Goal: find the strain along [001] under uniaxial stress at which the density of Hf3NbC2N2 (Cm) reaches 12.01 g/cm³, within 0.01 g/cm³. Calculations with PBE in VASP are used to answer this. Runs can be done at -4.5, -3, -1.5 and 0 % only.

At 0 %, the first calculation returns 11.92 g/cm³. Current result is too low, and stretching a crystal usually lowers its density. That points to -1.5 %, which comes out at 12.01 g/cm³. Close enough to 12.01 g/cm³. Done after two runs.